# Which of the crystals of space group Imma has the wanted Debye temperature?

The goal is a Debye temperature of 303 K, within 10 K. There are 8 crystals of space group Imma to choose from, and each is calculated with PBEsol in the unnamed code only when needed.

For each candidate, the mean nearest-neighbour distance was obtained in earlier calculations. The values are collected here.

```
candidate  mean nearest-neighbour distance (Å)
TaAlCu                                   2.590
Ca3GeS                                   2.743
PtSnTe4                                  2.725
LuCoRh                                   2.622
LiPTeO6                                  1.798
AlCuMo                                   2.524
Ca3SiS                                   2.742
LiTaTeO6                                 1.998
```

The choice is guided by earlier results for crystals of space group Imma, where a lower Debye temperature is mostly found together with a larger mean nearest-neighbour distance. First, Ca3GeS is calculated, giving 279 K. With the value below the target, PtSnTe4 is chosen for its smaller mean nearest-neighbour distance of 2.725 Å. It yields 141 K. The result for PtSnTe4 moved away from the target, against the rule of thumb, so mean nearest-neighbour distance is not all that counts. The search goes on. With the value below the target, AlCuMo is chosen for its smaller mean nearest-neighbour distance of 2.524 Å. It yields 535 K. A straight line through the last two results puts the target at a mean nearest-neighbour distance of about 2.642 Å. Among the candidates left, LuCoRh comes nearest (2.622 Å), and it gives 297 K. This crystal matches the target of 303 K within the tolerance, so it is the one we were looking for.